Sought is a crystal among 16 crystals of 5 elements whose elastic constant C11 is 199 GPa (within 10 GPa). Candidates are calculated one after the other with SevenNet-l3i5+D3(BJ), using SevenNet 0.13.0. From earlier calculations, the following values of formation energy are available for the candidates:

```
candidate      structure  formation energy (eV/atom)
Na2InH4IO4        P4/nmm                      -1.341
Y2Al3GaIn2O12         R3                      -2.600
LaYScAlO6             R3                      -3.363
ZrHfSn2Se2S6        P3m1                      -1.014
Y2AlGa3In2O12         R3                      -2.330
Mg4Ti2SiGeO12         R3                      -2.739
LiNbAgSbO6            R3                      -1.736
CsKSI3Br3            R3m                      -1.008
KCdCClO3           P-6m2                      -1.556
LiTaNbAgO6            R3                      -2.209
ZrHfSiGeO8         I-4m2                      -2.904
KCdHCO3            P-6m2                      -1.223
Na2InH4BrO4       P4/nmm                      -1.380
NbInSiGeO8         I-4m2                      -2.143
Na2InH4O4F        P4/nmm                      -1.496
Sr2Ca2BiSbO         I4mm                      -1.672
```

Previous calculations on crystals of 5 elements mostly show a lower elastic constant C11 for those with a higher formation energy. The search was guided accordingly.

First, Na2InH4BrO4 is tried, giving 43 GPa.

With the result below the target, LiTaNbAgO6 is calculated next, as its formation energy of -2.209 eV/atom is lower. This yields 201 GPa.

The target of 199 GPa is met within the tolerance, so this crystal is the one that was looked for.